# Locating the biaxial strain in the (001) plane at which InTe (rock salt) attains a prescribed mean nearest-neighbour distance

Calculations with PBEsol in GPAW are used to determine the biaxial strain in the (001) plane at which InTe (rock salt) attains a mean nearest-neighbour distance of 3.0335 Å, to within 0.0060 Å. Runs are possible at no settings other than -3.6, -2.4, -1.2 and 0 %, so the question can be answered only to within the spacing of this set.

Starting at 0 %, one obtains 3.0702 Å.

It is known that stretching a crystal usually moves its atoms apart. With the current value too high, this fixes the side on which the search must continue, and the run with -1.2 % returned 3.0334 Å. This meets the target 3.0335 Å within the tolerance, which concludes the search after two runs.